Finding a crystal with a given elastic constant C12 among crystals of space group P3m1

In this exercise, we search 8 crystals of space group P3m1 for one with an elastic constant C12 of 40.5 GPa, to within 1.0 GPa. Each candidate is calculated separately with PBEsol in SIESTA 5.4.2. We start from the volume per atom of each candidate, which earlier calculations provide. The values are collected below.

```
candidate  volume per atom (Å³)
TiAlCu                   14.418
InCuTe2                  30.190
Al3As2P                  22.310
ZnCoSeO                  15.846
MgCdTe2                  34.187
MgCdHgTe3                34.367
ZnHg2S3                  22.949
MgSnPbS3                 22.807
```

To choose the next candidate, we use a trend seen in earlier results for crystals of space group P3m1: those with a larger volume per atom mostly have a lower elastic constant C12.

1. The first candidate is Al3As2P, and its elastic constant C12 comes out as 48.8 GPa.
2. Since we are above the target, we move to a larger volume per atom and try ZnHg2S3, with a volume per atom of 22.949 Å³. This gives 61.4 GPa.
3. With ZnHg2S3, the result moved the wrong way. The rule of thumb does not always hold, so other things besides the volume per atom matter. The search continues. We need a lower result, which points to a larger volume per atom. MgCdTe2, with 34.187 Å³, gives 34.7 GPa.
4. A linear estimate gives a volume per atom of about 31.746 Å³ for the target. The nearest remaining candidate is InCuTe2 (30.190 Å³), which gives 39.8 GPa.

We are within the tolerance now, so the search stops here with this crystal after four runs.